Tuning the median optical transition energy of Ca2GeO4 (I4/mmm) by biaxial strain in the (100) plane

The question addressed is which biaxial strain in the (100) plane gives Ca2GeO4 (I4/mmm) a median optical transition energy of 11.780 eV to within 0.020 eV. The answer comes from a series of HSE06 calculations in VASP. Calculations are limited to a fixed set of settings, namely -0.75, 0, +0.75 and +1.5 %.

The initial run is made at 0 % and returns 11.676 eV. The value lies below the target. Since one run alone does not reveal the direction, a second run is made at +1.5 %, which gives 11.444 eV. The linear estimate from the last two runs is about -0.67 %. Taking the nearest available setting, -0.75 %, the calculation gives 11.784 eV. This result lies within the tolerance around the target of 11.780 eV, so the search stops here after three runs.